## Effect of biaxial strain in the (110) plane on the phonon-limited hole mobility at 300 K normal to the strained plane of HfPtGe (half-Heusler)

The question is which biaxial strain in the (110) plane brings the phonon-limited hole mobility at 300 K normal to the strained plane of HfPtGe (half-Heusler) to 676.12 cm²/(V s), within 30.00 cm²/(V s). It is answered with PBEsol in Quantum ESPRESSO. For the mobility, the bands were fitted to HSE06 in VASP, and the electron–phonon couplings come from a GGA in Quantum ESPRESSO. The data set covers -1, 0, +1 and +2 % and no other settings.

The search begins at 0 %, with a result of 194.80 cm²/(V s). Too low. A single run gives no direction, so we try +2 %. The result is 672.03 cm²/(V s). This matches the target of 676.12 cm²/(V s) within the tolerance. The search stops after two runs.